Using GPAW with rSCAN, we search for the pressure at which HfSn2S6 (C2/m) has a minimum direct gap of 1.135 eV, to within 0.020 eV. The geometries used here come from an earlier relaxation with PBE+D3(BJ). Runs can be done at 0, 1.5, 3, 4.5 and 6 GPa, but not at any setting in between or beyond.

At 4.5 GPa, the first result is 0.991 eV.

We are below the target, and with only one run we cannot say which way to go. Trying 3 GPa gives 1.049 eV.

The change helped, just not enough, so we push on to 0 GPa. The result there is 1.274 eV.

From a straight line through the two latest results, the target should be reached at about 1.9 GPa. Running at 1.5 GPa, the nearest option, gives 1.134 eV.

That meets the target of 1.135 eV. The search is complete after four runs.